The question here is at which share of N replaced by C the density of TaNbN2 (Pm) reaches 10.280 g/cm³, within 0.020 g/cm³. We answer it with MACE-MPA-0 calculations in MACE. The choice is limited to 0, 16.7, 66.7, 83.3 and 100 %. Runs at other settings are not possible.

Our starting point is 66.7 %, which gives 10.331 g/cm³. Too high so far. We need a second point to see the trend, and a run at 83.3 % gives 10.286 g/cm³. The result lies within the tolerance, which completes the search after two runs.